## Adjustment of pressure to reach a target volume per atom in AlBN2 (Amm2)

To establish the pressure that gives AlBN2 (Amm2) a volume per atom of 9.518 Å³, within 0.040 Å³, a series of vdW-DF-cx calculations is run in SIESTA. Calculations are available only at 0, 1, 2 and 4 GPa.

A first calculation at 0 GPa yields 10.241 Å³. The value obtained so far is too high. Since pressure lowers the volume per atom, the next setting is 1 GPa, which gives 10.023 Å³. On a linear estimate from the last two points, the target would be met at about 3.3 GPa. A run at 4 GPa, the nearest setting available, gives 9.535 Å³. The value is thus close enough to the target of 9.518 Å³, and the search concludes.

The following table gives all runs in the order in which they were made.

```
pressure (GPa),volume per atom (Å³)
0,10.241
1,10.023
4,9.535
```